**Which of the crystals of space group I4mm that contain oxygen has the wanted band gap?**

Exercise: which of 9 crystals of space group I4mm that contain oxygen has a band gap of 2.85 eV, within 0.10 eV? The band gap is calculated with G0W0@PBE in VASP, one candidate at a time. All structures were first relaxed. This was done with PBE.

We start from the mean atomic mass, which is known for all candidates:

```
candidate  mean atomic mass (u)
SrTi2PbO6                    49
ScBiSeO2                     73
ZrTiPb2O6                    65
BaTi2PbO6                    54
BaLaGaO4                     59
Ti2GePbO6                    47
BaCaTi2O6                    37
ScBiTeO2                     83
CaYGaO4                      38
```

Earlier results for crystals of space group I4mm that contain oxygen show that those with a higher mean atomic mass mostly have a smaller band gap. We use this to choose the next candidate.

1. For BaLaGaO4, the first candidate, we get 4.87 eV.
2. We are too high. A crystal with a higher mean atomic mass should help. ScBiTeO2 has 83 u and gives 1.31 eV.
3. A straight line through the last two results puts the target at a mean atomic mass of about 73 u. Of the crystals left, ScBiSeO2 comes nearest, with 73 u. It gives 2.03 eV.
4. Fit a straight line to the last two results. The target then lies at a mean atomic mass of roughly 62 u. So we take ZrTiPb2O6, whose mean atomic mass is 65 u. It gives 2.91 eV.

This is the crystal sought. We found it after four runs.